## Adjustment of biaxial strain in the (0001) plane toward a set density for Ge2BiSb3Te8 (R3m)

The density of Ge2BiSb3Te8 (R3m) was to be brought to 6.78 g/cm³, within 0.01 g/cm³, by choosing the biaxial strain in the (0001) plane. Each run used PET-MAD-S 1.6 in UPET. Runs were possible only at -1, -0.5, 0, +0.5 and +1 %.

A first calculation at 0 % returned 6.81 g/cm³.
The last value came out too high. As stretching a crystal usually lowers its density, the appropriate side was clear, and +0.5 % produced 6.78 g/cm³.
That met the target of 6.78 g/cm³ within the tolerance, which closed the search.